Task: find which of 14 crystals that contain magnesium has an effective hole mass of 2.9 mₑ within 0.1 mₑ, calculating the effective hole mass with PBE+D3(BJ) in GPAW for one candidate at a time.

From earlier calculations, the candidates have the following minimum direct gaps.

```
candidate   structure  minimum direct gap (eV)
MgSn3O4          Pmm2                    1.838
MgCdBr2Cl2         Cm                    3.554
MgSnO2           Amm2                    1.270
MgCdSeS          P3m1                    1.290
MgGeO2           P4mm                    2.062
BaMg2As2        P-3m1                    1.522
MgHgI4          P-4m2                    1.805
MgSnO2             Cm                    2.411
MgSnO2           P4mm                    1.925
MgF2           rutile                    7.029
MgCdCl4          C2/m                    4.109
Mg2IBr3          P3m1                    2.998
MgPbO2           Amm2                    1.213
BaMg2Sb2        P-3m1                    1.589
```

Guide: for crystals that contain magnesium, earlier results show a larger effective hole mass mostly where the minimum direct gap is larger.

1. The first candidate is MgSnO2 (Cm), with an effective hole mass of 1.0 mₑ.
2. The result is too low. MgCdCl4, with the larger minimum direct gap of 4.109 eV, follows and gives 1.5 mₑ.
3. Too low. Next is MgF2, whose minimum direct gap is larger (7.029 eV). Result: 2.8 mₑ.

This matches 2.9 mₑ within the tolerance, so this crystal is the one looked for.